The aim here is to find the share of In replaced by Sc at which InCuO2 (R-3m) attains a Poisson's ratio of 0.363, to within 0.001. The answer comes from calculations with r2SCAN, run in the unnamed code. Calculations are available only at the following settings: 0, 33.3, 66.7 and 100 %.

Starting at 100 % gives a value of 0.352.

Since the first run already used an extreme setting and its result came out too low, there was no choice about the direction of the next step. That step was 66.7 %, with a result of 0.363. This meets the target within the tolerance, and two runs were needed in all.